This section follows a search for the biaxial strain in its plane at which the mean nearest-neighbour distance of Bi2Te3 (single layer) equals 3.0851 Å within 0.0008 Å, using PBEsol in GPAW. It is worth keeping in mind that the runs are limited to a fixed set of settings, namely -1, -0.5, 0, +0.5 and +1 %.

At -0.5 %, the starting point, the result is 3.0719 Å. As stretching a crystal usually moves its atoms apart, and the present value is too low, the search moves towards 0 %. With this setting we obtain 3.0761 Å. A linear estimate based on the last two runs places the target at roughly +1.07 %. At +1 %, the closest setting we can use, the result is 3.0848 Å. Since this lies within the tolerance, no further runs are needed. In total the search took three runs.